## Tuning the mean nearest-neighbour distance of Ta3As5 (Pmmm) by pressure

For Ta3As5 (Pmmm), the pressure is varied until the mean nearest-neighbour distance is 2.72 Å within 0.01 Å. All runs use PBEsol in CP2K. The settings open to calculation are 0, 4, 8 and 12 GPa, and no others.

The search starts at 12 GPa, with a result of 2.67 Å. The current value is too low. It is known that pressure usually brings the atoms closer together. The next setting is therefore 4 GPa, giving 2.70 Å. A straight line through the last two runs reaches the target at about -1.3 GPa. The nearest available setting, 0 GPa, gives 2.72 Å. This is within the tolerance. The search is complete after three runs.